Which of 9 crystals of four elements has a volume per atom of 13.30 Å³, within 0.40 Å³, is determined with HSE06 in the unnamed code, the volume per atom being calculated for one candidate at a time. The table below gives the mean atomic mass, which is known beforehand for each candidate.

| candidate | mean atomic mass (u) |
|---|---|
| BaNaTa2O6 (P4/mmm) | 61.82 |
| AlWSeS3 (Amm2) | 64.33 |
| In2CuBiSe2 (I-4m2) | 110.02 |
| TiZn2PbO6 (R3) | 48.18 |
| NiCuPd4Sn2 (Pmmm) | 98.17 |
| GaAg2BS4 (I-4) | 53.06 |
| AlGa3As2P2 (P-1) | 55.99 |
| TaVSi2As2 (P4mm) | 72.98 |
| RbK2Nb3O9 (P3m1) | 39.09 |

For crystals of four elements, a higher mean atomic mass has mostly been found together with a larger volume per atom. The next candidate is chosen on this basis. For AlGa3As2P2, taken first, the volume per atom is found to be 22.01 Å³. This is too high, so a crystal with a lower mean atomic mass is taken next: RbK2Nb3O9, with 39.09 u. It gives 13.20 Å³. With this result, the search is concluded. This crystal meets the target.